Selecting a crystal by minimum direct gap among crystals of space group R-3m

We seek, among 13 crystals of space group R-3m, one whose minimum direct gap is 1.15 eV within 0.20 eV, calculating the minimum direct gap of one candidate at a time with HSE06@PBE in GPAW. All structures were first relaxed with PBE+D3(BJ). Already available for all candidates is the mean atomic mass:

```
candidate,mean atomic mass (u)
In2S3,65.2
CdPtBr6,98.4
CdCl2,61.1
Bi2S3,102.8
ZnCl2,45.4
MgBr2,61.4
Y2Se3,82.9
CdPtF6,52.7
MgCl2,31.7
Sb2TeSe2,105.8
CdPtCl6,65.0
Bi2Se2S,121.6
MgI2,92.7
```

Among crystals of space group R-3m, a higher mean atomic mass has mostly gone with a smaller minimum direct gap in earlier results. The choice of candidate follows this trend.

Run 1, Bi2Se2S: 0.50 eV. Below the target, so the choice moves to a lower mean atomic mass. Sb2TeSe2 (105.8 u) gives 0.44 eV. The result for Sb2TeSe2 moved away from the target, against the rule of thumb. So mean atomic mass is not all that counts. The search continues. Since the last result is too low, the next candidate has a lower mean atomic mass: CdPtBr6, at 98.4 u, giving 2.09 eV. The linear estimate for the mean atomic mass is about 102.6 u, and of the remaining candidates Bi2S3 comes nearest, with 102.8 u. It gives 1.05 eV. The target is 1.15 eV, and this crystal meets it. Total: four runs.